I looked among 14 crystals that contain barium for a formation energy of −3.342 eV/atom, within 0.100 eV/atom. The formation energy was calculated for one candidate after another, with PBEsol in SIESTA. I start from the volumes per atom obtained in earlier calculations, which the table below gives for each candidate.

<table>
<tr><th>candidate</th><th>structure</th><th>volume per atom (Å³)</th></tr>
<tr><td>Ba2PBr</td><td>R-3m</td><td>36.0</td></tr>
<tr><td>BaSrHf2O6</td><td>Amm2</td><td>13.9</td></tr>
<tr><td>Ba2ZrTiO6</td><td>P4/mmm</td><td>13.6</td></tr>
<tr><td>Ba4As3</td><td>I-43d</td><td>34.3</td></tr>
<tr><td>Ba2LaSbO6</td><td>Fm-3m</td><td>16.2</td></tr>
<tr><td>Ba2FeHgO4</td><td>P4/mmm</td><td>17.1</td></tr>
<tr><td>BaSrTi2O6</td><td>Pmm2</td><td>12.3</td></tr>
<tr><td>BaScGeF</td><td>P4/nmm</td><td>24.6</td></tr>
<tr><td>Cs4Ba3Na5</td><td>Amm2</td><td>57.1</td></tr>
<tr><td>Ba2LuCu3O7</td><td>Pmmm</td><td>12.9</td></tr>
<tr><td>BaSb2</td><td>Cmmm</td><td>35.7</td></tr>
<tr><td>Ba2YSbO6</td><td>Fm-3m</td><td>15.0</td></tr>
<tr><td>Ba3CaP2O</td><td>P4/mmm</td><td>32.5</td></tr>
<tr><td>BaNa4S2Cl2</td><td>P4/mmm</td><td>29.5</td></tr>
</table>

For crystals that contain barium, earlier results indicate that a larger volume per atom mostly goes with a higher formation energy, and I chose the candidates with this in mind.

1. A first run for Ba2YSbO6 gives −2.901 eV/atom.
2. That is too high, so I turned next to a crystal with a smaller volume per atom: BaSrTi2O6, whose volume per atom is 12.3 Å³. It gives −3.410 eV/atom.

The candidate BaSrTi2O6 gives −3.410 eV/atom and meets the target of −3.342 eV/atom, after two runs.